Here the task is to pick, out of 9 crystals that contain copper, one whose mean nearest-neighbour distance is 1.92 Å, within 0.03 Å. Each candidate is run separately with PBEsol+D3 in GPAW 26.7.0.

The mean atomic mass is already known for every candidate, as listed below.

```
candidate,mean atomic mass (u)
CuSbBr4 (P2/m),84.2
InCuO2 (P6_3/mmc),52.6
Cu3AsS4 (P-43m),49.2
CuSe (P4_2/mmc),71.3
CuSbI4 (P2/m),115.5
CuO (P4_2/mmc),39.8
KCuP (P6_3/mmc),44.5
CuSbCl4 (P2/m),54.5
CuS (P4_2/mmc),47.8
```

To pick the next candidate, it helps that earlier results for crystals that contain copper show the mean nearest-neighbour distance mostly rising with the mean atomic mass: a higher mean atomic mass tends to mean a larger mean nearest-neighbour distance.

First up is CuSbI4, which gives 2.84 Å. To bring the value down, CuS is next, as its mean atomic mass is lower (47.8 u). The result is 2.25 Å. Too high. Moving to a lower mean atomic mass, the next candidate is CuO at 39.8 u, giving 1.93 Å. It falls within the tolerance, so the crystal has been found.